## Biaxial strain in the (001) plane as a control on the maximum zone-centre phonon frequency without LO shift of Ba2LaTaO6 (C2/m)

The target is a maximum zone-centre phonon frequency without LO shift of 776.8 cm⁻¹ for Ba2LaTaO6 (C2/m), within 0.8 cm⁻¹. We calculate with PBEsol in the unnamed plane-wave code to locate the biaxial strain in the (001) plane that gives it. Runs are available at -3, -2, -1 and 0 % and at no other setting.

The first run, at -3 %, gives 787.2 cm⁻¹. The opening run at the edge of the range returns a value above the target. That leaves settings on one side only, and -2 % comes next, with a result of 782.2 cm⁻¹. A straight line through the last two runs reaches the target at about -0.9 %. The nearest available setting, -1 %, gives 776.8 cm⁻¹. The setting -1 % gives 776.8 cm⁻¹ and so meets the target. We stop after three runs.